**Search among films that contain arsenic by ionisation energy**

This section searches 13 films that contain arsenic for one with an ionisation energy of 5.477 eV, within 0.040 eV, calculating one candidate at a time with PW91 in GPAW. Before these calculations, all structures had been relaxed with PBEsol. Earlier calculations give the following values of band gap for the candidates.

```json
[
  {"candidate": "Zn2Si2Sb2AsP(11-20)", "crystal structure": "–", "film": "8 Å, P at the surface", "band gap (eV)": 0.4},
  {"candidate": "GaInAsP(11-20)", "crystal structure": "P3m1", "film": "4.1 Å", "band gap (eV)": 1.9},
  {"candidate": "AlGa2As2P(100)", "crystal structure": "I-4m2", "film": "4.0 Å", "band gap (eV)": 1.7},
  {"candidate": "AlGaInAs3(100)", "crystal structure": "–", "film": "8 Å, As at the surface", "band gap (eV)": 1.0},
  {"candidate": "GaAlAs2(11-20)", "crystal structure": "R3m", "film": "10.0 Å", "band gap (eV)": 0.8},
  {"candidate": "In2AsP(110)", "crystal structure": "–", "film": "8 Å, As at the surface", "band gap (eV)": 1.1},
  {"candidate": "NaSrAs(10-10)", "crystal structure": "P-62m", "film": "20.2 Å", "band gap (eV)": 0.5},
  {"candidate": "Al2GaAsP2(11-20)", "crystal structure": "P3m1", "film": "3.9 Å", "band gap (eV)": 2.0},
  {"candidate": "Al2Ga2In2Sb3As3(100)", "crystal structure": "–", "film": "8 Å, Sb at the surface", "band gap (eV)": 0.4},
  {"candidate": "Ga3As2N(100)", "crystal structure": "Imm2", "film": "3.7 Å", "band gap (eV)": 2.0},
  {"candidate": "GaIn2As3(100)", "crystal structure": "Imm2", "film": "8.4 Å", "band gap (eV)": 1.0},
  {"candidate": "Ga2InAs2P(11-20)", "crystal structure": "P3m1", "film": "8.1 Å", "band gap (eV)": 1.1},
  {"candidate": "In6Sb2AsP3(010)", "crystal structure": "Cm", "film": "13.0 Å", "band gap (eV)": 0.7}
]
```

Since earlier results for films that contain arsenic show a higher ionisation energy mostly where the band gap is larger, the candidates are chosen with this in mind.

A first calculation, for Al2GaAsP2(11-20), yields an ionisation energy of 5.777 eV. With the value above the target, AlGa2As2P(100) is tried next for its smaller band gap of 1.7 eV. The result is 5.456 eV. Since the result falls within the tolerance of the target, this crystal is the answer and the search ends.